Calculations with PBEsol in Quantum ESPRESSO are used to determine the biaxial strain in the (110) plane at which LiCl (rock salt) has a maximum zone-centre phonon frequency without LO shift of 254.1 cm⁻¹, within 3.0 cm⁻¹. Calculations are available only at -2, -1, 0, +1 and +2 %, so the question can be answered only for these settings.

Starting at 0 %, the calculation returns 206.4 cm⁻¹. With the result below the target and no direction yet known, a second run at -2 % is needed. It gives 252.2 cm⁻¹. This lies within the tolerance, and the search ends.